This exercise finds the biaxial strain in the (010) plane giving Cs2Pb2I3Br3 (Cmmm) a volume per atom of 44.215 Å³, within 0.090 Å³. All runs are PBEsol calculations in VASP 6.6.1. Only the settings -0.75, 0, +0.75 and +1.5 % are available for runs.

We start at +0.75 % and obtain 45.465 Å³. It is known that stretching a crystal usually gives it more volume. The value so far is too high, so the next run uses 0 %, with a result of 44.863 Å³.

A straight line through the last two points hits the target at about −0.81 %. At −0.75 %, the closest available, we obtain 44.268 Å³. This meets the target of 44.215 Å³ within the tolerance, and the search stops.